We want to find, among 11 crystals of space group I222, a crystal whose formation energy is -2.9778 eV/atom, allowing 0.1000 eV/atom. The formation energy is calculated for one candidate after another with PBEsol in VASP.

Before choosing, we list the volume per atom of each candidate, which earlier calculations have already provided.

```
candidate      volume per atom (Å³)
Li2VSe2                        20.3
LiInAg6S4                      22.6
BaTiAg2Se4                     26.0
GaInSe2                        24.4
Hf2Ti4SiGeO16                  11.5
MgZnSi2O6                      14.1
GaInTe2                        28.5
GaTlS2                         22.8
ZrHf4SnO12                     24.3
AlGaIn2Te4                     28.1
BaAg2GeSe4                     25.9
```

For crystals of space group I222, earlier results suggest that where the volume per atom is larger, the formation energy is mostly higher as well. That points us toward the next candidate.

We start with GaTlS2, which gives -0.3362 eV/atom.

That is too high, so we turn to a crystal with a smaller volume per atom: Hf2Ti4SiGeO16, whose volume per atom is 11.5 Å³. It gives -3.0128 eV/atom.

This is the crystal we were looking for, and the search ends here.